Out of 15 crystals that contain germanium, we want the one with an effective electron mass of 0.33 mₑ within 0.01 mₑ. The effective electron mass comes from GLLB-SC calculations in GPAW, done candidate by candidate. Keep in mind that the geometries were taken from an HSE06 relaxation done beforehand.

For each candidate, the band gap is known from earlier calculations and is given in the following table.

```
candidate              band gap (eV)
Zn3SiGe2P6 (C2)                 0.94
ZnGeP2 (P-4m2)                  0.63
MgGeSbAs (I2_12_12_1)           1.02
SiGe2Sn3N8 (Cm)                 1.81
GeC (zinc blende)               2.66
Cd2SiGeP4 (I-4)                 2.21
Ge3Sn3N8 (Imm2)                 1.51
Cd4SiGeO8 (P2/m)                2.43
Ge2Bi2Te5 (Cm)                  0.60
Si3GeC2 (Cmc2_1)                1.98
MgGeSb2 (I-42d)                 0.90
SiGeO4 (I-4)                    8.55
Si2GeSn3N8 (Cm)                 2.55
ZnGeO3 (R-3)                    4.55
MgGeAs2 (I-42d)                 1.63
```

Earlier results for crystals that contain germanium show that those with a larger band gap mostly have a larger effective electron mass. We use this to guide the choice among the candidates. Our first calculation is for Ge2Bi2Te5: 0.11 mₑ. Below target, so we go to GeC, whose band gap is larger at 2.66 eV. Result: 0.33 mₑ. That is within the tolerance, so this is the crystal we were looking for.